For 10 films that contain germanium, the question is which one has an ionisation energy of 6.31 eV within 0.08 eV. Runs use PBE with GPAW with local orbitals, one crystal at a time. Earlier calculations provide the band gap for all candidates, as shown here.

| candidate | crystal structure | film | band gap (eV) |
|---|---|---|---|
| Ge4H(0001) | – | 13 Å, H-capped, H at the surface | 0.20 |
| ZnGeAsP(11-20) | R3m | 8.0 Å | 0.26 |
| GeSe2(110) | I-42d | 15.0 Å | 1.36 |
| Si2Ge(010) | Imm2 | 17.7 Å, H-capped | 0.88 |
| Na2ZnGeO4(010) | C2/m | 7.6 Å | 1.25 |
| Ge3TeSeS(010) | Cm | 8.0 Å | 0.82 |
| Si3GeSn2(11-20) | P3m1 | 4.2 Å, H-capped | 2.07 |
| Si3GeO8(010) | Immm | 9.1 Å | 2.70 |
| GePb(110) | zinc blende | 4.5 Å | 0.38 |
| SiGeN2O(001) | P2_1 | 9.7 Å | 2.53 |

In earlier results for films that contain germanium, those whose band gap is larger mostly have a higher ionisation energy. The selection follows this rule, restricted to films that contain germanium.

The search begins with Ge4H(0001), whose ionisation energy comes out at 4.22 eV. This is too low, so a crystal with a larger band gap is next: Si3GeSn2(11-20), with 2.07 eV. It gives 4.96 eV. The result falls short of the target. Next is Si3GeO8(010), whose band gap is larger at 2.70 eV, and it gives 7.64 eV. Drawing a straight line through the last two results gives a band gap near 2.39 eV. SiGeN2O(001), with 2.53 eV, is the closest left and gives 6.26 eV. With this result the crystal meets the target of 6.31 eV, after four runs in all.